The question here is at which pressure the Fermi velocity of InPd (CsCl type) reaches 10.34 ×10⁵ m/s, within 0.04 ×10⁵ m/s. We answer it with calculations using PBEsol in VASP. Results can be looked up for the settings 0, 3, 6 and 9 GPa, but not for any intermediate setting.

A first calculation at 0 GPa yields 10.01 ×10⁵ m/s. With the first run at the edge of the range and its value too low, there is just one direction left. We continue with 6 GPa and obtain 10.60 ×10⁵ m/s. Drawing a straight line through the last two results, we expect the target at about 3.4 GPa. The run at 3 GPa, the nearest setting we can use, gives 10.34 ×10⁵ m/s. With 10.34 ×10⁵ m/s at 3 GPa, the target of 10.34 ×10⁵ m/s is met, after three runs.

The table below lists every run described above, in the order in which it was made.

| pressure (GPa) | mean Fermi velocity (×10⁵ m/s) |
|---|---|
| 0 | 10.01 |
| 6 | 10.60 |
| 3 | 10.34 |